The maximum zone-centre phonon frequency without LO shift of crystals of three elements: a targeted search

Among 15 crystals of three elements, we seek one whose maximum zone-centre phonon frequency without LO shift equals 977.0 cm⁻¹ within 20.0 cm⁻¹. The maximum zone-centre phonon frequency without LO shift is computed with PET-MAD-S 1.6 in UPET 0.3.1, for a single candidate per run. The table below lists the mean nearest-neighbour distance of each candidate, known from earlier calculations.

```
candidate           mean nearest-neighbour distance (Å)
Ta4CN (P31m)                                       2.16
Sc4AlN5 (I4/m)                                     2.14
VSbC2 (P6_3mc)                                     2.03
Al4As3P (Cm)                                       2.42
ZnHgS2 (P6_3mc)                                    2.39
Ta3VS10 (P-4)                                      2.21
Ti3WO8 (P2/m)                                      1.94
Hf4SiC3 (P6_3/mmc)                                 2.33
Ge2SeS (P4/nmm)                                    2.47
Ge5SnTe6 (Pm)                                      2.84
AlMoC (P31m)                                       2.07
Zr3W3Sb2 (R32)                                     2.73
HfWO5 (Pmma)                                       1.92
TaSbC2 (P3m1)                                      2.13
MgPbSe2 (P3m1)                                     2.67
```

Previous results for crystals of three elements suggest a rule we can use here: a larger mean nearest-neighbour distance mostly comes with a lower maximum zone-centre phonon frequency without LO shift. We pick candidates accordingly.

We start with TaSbC2 and obtain a maximum zone-centre phonon frequency without LO shift of 695.1 cm⁻¹. Since we are below the target, we move to a smaller mean nearest-neighbour distance. HfWO5, at 1.92 Å, gives 975.5 cm⁻¹. This crystal is therefore the one we were looking for, and the search ends after two runs.